## Search over pressure for a set mean nearest-neighbour distance of SrF2 (fluorite)

The task is to find the pressure for which the mean nearest-neighbour distance of SrF2 (fluorite) equals 2.516 Å, allowing 0.004 Å. Runs are done with PBE in VASP. Only 0, 2, 4, 6 and 8 GPa can be run, and nothing else is available.

Began at 0 GPa and got 2.539 Å. 4 GPa next, because the value is too high and pressure usually brings the atoms closer together. Result: 2.494 Å.

From a linear estimate the target lies at about 2.0 GPa. The run at 2 GPa, as near as is available, gives 2.515 Å. This is close enough to 2.516 Å, so the search ends here, after three runs.